**Selecting a crystal with a target mean nearest-neighbour distance from crystals that contain arsenic**

Among 12 crystals that contain arsenic, the aim was to find one with a mean nearest-neighbour distance of 2.317 Å within 0.020 Å. The mean nearest-neighbour distance was calculated for one candidate at a time with MACE-MPA-0 in MACE 0.3.16.

The following table gives the mean atomic mass of each candidate, which was available beforehand.

| candidate | structure | mean atomic mass (u) |
|---|---|---|
| CuAg2AsS4 | I-42m | 60 |
| GaIn3BiAs3 | Amm2 | 106 |
| In4SbAs2P | Amm2 | 95 |
| AlGa2SbAs2 | Pm | 73 |
| Al3Sb2AsP4 | R3m | 52 |
| CaPd2As2 | I4/mmm | 81 |
| BeGeAs2 | R3m | 58 |
| YSc3Ga3In2As9 | P31m | 74 |
| Zn4Cu4AsP3 | P-43m | 57 |
| Ga4As3P | I-42m | 67 |
| SbAs | R3m | 98 |
| BaCaLaAsO6 | F-43m | 49 |

For crystals that contain arsenic, previous results indicated that a higher mean atomic mass was mostly accompanied by a larger mean nearest-neighbour distance. This trend was used to choose the next candidate. The search began with CaPd2As2, which gave 2.677 Å. The next candidate, BaCaLaAsO6, was chosen for its lower mean atomic mass of 49 u, because the previous value was too high. It gave 2.135 Å. According to a linear estimate, the target corresponded to a mean atomic mass of about 60 u. The next candidate was CuAg2AsS4 (60 u), which gave 2.342 Å. Fitting a straight line to the last two points gave a mean atomic mass of roughly 59 u for the target. The candidate nearest to this, BeGeAs2 (58 u), gave 2.322 Å. The search was concluded with BeGeAs2, which yielded 2.322 Å after four runs.